Our target is a band gap of 0.365 eV for Ga2In2Se3S (P3m1), within 0.006 eV. We vary the strain along [1-100] under uniaxial stress and calculate each setting with PBE+D3(BJ) in the unnamed plane-wave code. We restrict the search to 0, +0.5, +1 and +1.5 %, since the setup allows runs at these settings only.

We start at 0 % and get 0.411 eV.
At the outermost setting the first run gives a value that is too high. The remaining candidates all lie on one side, and the next run, with +1 %, gives 0.349 eV.
We now know the target lies between 0 % and +1 %. A run at +0.5 %, in between, gives 0.380 eV.
The results for the neighbouring settings +0.5 % and +1 % straddle 0.365 eV, and neither is close enough. The search settles on +0.5 %, the closer of the two, with 0.380 eV. A linear fit between them reaches the target at about +0.74 %.